Here I looked for the biaxial strain in the (001) plane that gives ZrHfO4 (Pc) a band gap of 3.682 eV, allowing a deviation of 0.010 eV. All runs used PBE in CP2K 2026.2. Keep in mind that we can only run the calculations at -3, -1.5, 0, +1.5 and +3 %, so the answer has to be one of those settings.

The first run, at 0 %, gives 3.787 eV. That lies above the target, and from one run there is no way to know the right direction. So I checked +3 %, and it gives 3.642 eV. The last two points, joined by a straight line, hit the target at about +2.2 %. The nearest setting to that is +1.5 %, which comes out at 3.712 eV. No setting hits the target. The results for +1.5 % and +3 %, which are neighbours in the range, bracket 3.682 eV, but neither is within the tolerance. The closer of the two is +1.5 %, at 3.712 eV. A straight line between them reaches 3.682 eV at about +2.1 %.